**Adjusting pressure to reach a chosen product of resistivity and mean free path in TiN (rock salt)**

Target: a product of resistivity and mean free path of 5.998 ×10⁻¹⁶ Ω m² for TiN (rock salt), within 0.004 ×10⁻¹⁶ Ω m². To get there, the pressure is changed and each run is calculated in VASP with PW91. We can set up runs at 0, 1.5, 3, 4.5 and 6 GPa and at no other setting.

First run at 0 GPa: 6.060 ×10⁻¹⁶ Ω m².

First run used the outermost setting, and the value was too high. That leaves settings on one side only. Next: 3 GPa, which gives 6.020 ×10⁻¹⁶ Ω m².

The last two runs, joined by a straight line, put the target near 4.6 GPa. Next is 4.5 GPa, the nearest available, with 5.998 ×10⁻¹⁶ Ω m².

Target reached, and the search ends after three runs.

In the order they were carried out, the runs were as follows.

| pressure (GPa) | resistivity × mean free path (×10⁻¹⁶ Ω m²) |
|---|---|
| 0 | 6.060 |
| 3 | 6.020 |
| 4.5 | 5.998 |